Search for the biaxial strain in the (001) plane that sets the volume per atom of In2SiGeO7 (Cm)

For In2SiGeO7 (Cm), the biaxial strain in the (001) plane is sought at which the volume per atom equals 12.34 Å³ to within 0.02 Å³. Each run uses PBEsol in GPAW. Calculations are available only at -3, -2, -1 and 0 %.

The first run, at 0 %, gives 12.45 Å³. Given that stretching a crystal usually gives it more volume and that the present value is too high, the next run uses −1 %. Its result is 12.33 Å³. This meets the target of 12.34 Å³ within the tolerance, and no further runs are needed. An exact value of 12.34 Å³ corresponds, by interpolation between the runs, to about −0.92 %.